# Selecting from crystals that contain sulfur by maximum zone-centre phonon frequency without LO shift

This search goes through 11 crystals that contain sulfur, calculating the maximum zone-centre phonon frequency without LO shift of each in turn with r2SCAN+rVV10 in VASP 6.6.1, until one reaches 371.3 cm⁻¹ within 7.0 cm⁻¹.

Already known for every candidate is its mean atomic mass, given here.

| candidate | mean atomic mass (u) |
|---|---|
| MgCdHgS3 (P3m1) | 72.25 |
| VS2 (CdI2 type) | 38.35 |
| TiS2 (P6_3/mmc) | 37.33 |
| HgS (rock salt) | 116.33 |
| SiS2 (Ibam) | 30.74 |
| MoSnS4 (P2/m) | 57.15 |
| GeSeS (P3m1) | 61.22 |
| Hf2Se3S (P3m1) | 104.33 |
| GaS (R-3m) | 50.89 |
| HgSnS2 (R3m) | 95.86 |
| GaIn3Se3S (P3m1) | 85.39 |

The choice is guided by earlier results for crystals that contain sulfur: where the mean atomic mass is higher, the maximum zone-centre phonon frequency without LO shift is mostly lower.

Starting with Hf2Se3S gives 306.9 cm⁻¹.

Below target, so the search moves to a lower mean atomic mass: GaIn3Se3S at 85.39 u gives 280.6 cm⁻¹.

This time the rule fails: GaIn3Se3S moves away from the target, so more than mean atomic mass is at play. The search proceeds. With the value too low, GeSeS is tried next for its lower mean atomic mass of 61.22 u. Result: 369.0 cm⁻¹.

With a result matching 371.3 cm⁻¹, this crystal is the one looked for. It took three runs.